Searching crystals that contain arsenic for a wanted formation energy

To find which of 8 crystals that contain arsenic comes within 0.06 eV/atom of a formation energy of -1.81 eV/atom, I ran PBE+U in VASP for one candidate at a time. Previous calculations provide the volume per atom for all candidates, as follows:

```
candidate   structure  volume per atom (Å³)
LiCoAs2O7          C2                  11.9
Gd3Ir4As4       I-43m                  20.7
Gd2Mn12As7        P-6                  14.8
VAs3O9             Cc                  16.6
Sr2GdAs2P4     P2_1/c                  24.4
Ca2CrAs2O9     P2_1/m                  13.3
EuAsP9         Cmc2_1                  22.4
Mn2CrAsO7          Cm                  12.7
```

The choice of candidates rests on earlier results for crystals that contain arsenic: those with a larger volume per atom mostly have a higher formation energy.

Mn2CrAsO7 comes first. The calculation gives -1.94 eV/atom. Below the target. Ca2CrAs2O9 has a larger volume per atom, 13.3 Å³, and gives -2.38 eV/atom. Contrary to expectation from volume per atom, the result for Ca2CrAs2O9 lies further from the target. The search continues with another candidate. Since the value is too low, the next choice is VAs3O9, whose volume per atom is larger at 16.6 Å³. The result is -1.78 eV/atom. That meets the target of -1.81 eV/atom, and the search stops after three runs.